The task is to find, among 13 crystals of four elements, a crystal with a minimum direct gap of 1.285 eV within 0.030 eV. We calculate one candidate after another with PBE, using PySCF. For the geometry, we rely on a prior relaxation with PBE+D3(BJ).

For every candidate, the mean atomic mass is already known. The table shows these values.

```
candidate          mean atomic mass (u)
WMoSe3S (Cm)                       91.5
HfPtSe2S2 (Pm)                     99.3
WMoSe3S (P3m1)                     91.5
HfSnSe3S (P3m1)                    94.4
WMo3Se4S4 (Pm)                     76.3
WMoSe2S2 (P-6m2)                   83.6
ZrSn3SeS7 (P3m1)                   62.6
Cu2WSe2S2 (Fmm2)                   76.1
HfSn3SeS7 (P3m1)                   69.8
WMoTeSe3 (P3m1)                   107.4
WMoSe2S2 (P3m1)                    83.6
ZrMoTeO8 (P3m1)                    40.3
WMoTe2Se2 (P-6m2)                 115.5
```

The choice follows a trend from earlier results. In crystals of four elements, the minimum direct gap is mostly smaller when the mean atomic mass is higher.

We begin the search with WMoSe2S2 (P3m1). Its minimum direct gap comes out as 1.454 eV. Because the result is too high, we move to a higher mean atomic mass and choose WMoSe3S (Cm) (91.5 u). Its result is 1.290 eV. The result falls within the tolerance, so this is the crystal the search is after.